The question for WN (WC type) is at which strain along [1-100] under uniaxial stress its volume per atom reaches 10.34 Å³, within 0.01 Å³. We answer it with PBE calculations in VASP. Keep in mind that the calculations can only be done at -1.6, -0.8, 0, +0.8 and +1.6 %.

At 0 %, the first result is 10.38 Å³.

So far the result is too high. We know that stretching a crystal usually gives it more volume, so that points to -1.6 % as the next setting. It gives 10.30 Å³.

A straight line through the last two runs reaches the target at about -0.80 %. The nearest available setting is -0.8 %, which gives 10.34 Å³.

That is inside the tolerance, so the search stops here after three runs.

For reference, here are all the runs described above, in the order they were made:

| strain (%) | volume per atom (Å³) |
|---|---|
| 0 | 10.38 |
| -1.6 | 10.30 |
| -0.8 | 10.34 |